## A crystal with the target maximum zone-centre phonon frequency without LO shift among crystals that contain silicon

This entry records a search among 11 crystals that contain silicon for a maximum zone-centre phonon frequency without LO shift of 733.49 cm⁻¹, within 20.00 cm⁻¹. I run LDA in SIESTA for one candidate at a time.

Below is the mean nearest-neighbour distance of each candidate, taken from earlier calculations.

```
candidate             mean nearest-neighbour distance (Å)
SiSn (P-3m1)                                         2.53
NiIrSi4 (P4/mmm)                                     2.36
CdSiO3 (R-3)                                         1.86
Mn2ReSi (Heusler)                                    2.46
Pd2Si (antifluorite)                                 2.43
Si3N4 (I-43d)                                        1.74
VCoSi (half-Heusler)                                 2.31
Si7Ge (P-4m2)                                        2.36
ZnSiN2 (P3m1)                                        1.77
Si3C (P3m1)                                          2.01
Mg4HfSiO8 (F-43m)                                    1.86
```

In earlier results for crystals that contain silicon, the mean nearest-neighbour distance and the maximum zone-centre phonon frequency without LO shift mostly move in opposite directions, with a larger mean nearest-neighbour distance usually meaning a lower maximum zone-centre phonon frequency without LO shift. This guides my choice.

Starting with VCoSi, I obtain a maximum zone-centre phonon frequency without LO shift of 383.79 cm⁻¹.

That is too low, so I take a crystal with a smaller mean nearest-neighbour distance: CdSiO3, with 1.86 Å. It gives 787.67 cm⁻¹.

To bring the value down I go to a larger mean nearest-neighbour distance: Si3C at 2.01 Å gives 724.30 cm⁻¹.

That matches the target of 733.49 cm⁻¹, so the search ends here after three runs.